# Crystals with the rock-salt structure screened for a wanted net spin moment per atom

Which of 9 crystals with the rock-salt structure has a net spin moment per atom of 2.20 μB, within 0.10 μB? We calculated the net spin moment per atom with PBEsol in the unnamed plane-wave code, one candidate at a time. Earlier calculations give the density of states near the Fermi level of every candidate. These values are listed below.

```
candidate  DOS within 0.2 eV of the Fermi level (states/eV per atom)
FeO                                                             0.63
MnO                                                             0.52
GdS                                                             0.77
CoO                                                             1.96
GdP                                                             0.11
GdAs                                                            0.11
NiCl                                                            0.80
CoH                                                             0.62
MnS                                                             0.62
```

The choice of candidates followed a trend from earlier results for crystals with the rock-salt structure. In these, the net spin moment per atom mostly falls as the density of states near the Fermi level rises.

The first calculation, for FeO, gives 2.00 μB.

The result falls short of the target. MnO, with its lower density of states near the Fermi level of 0.52 states/eV per atom, gives 2.26 μB.

It is therefore the crystal we were looking for. The search took two runs.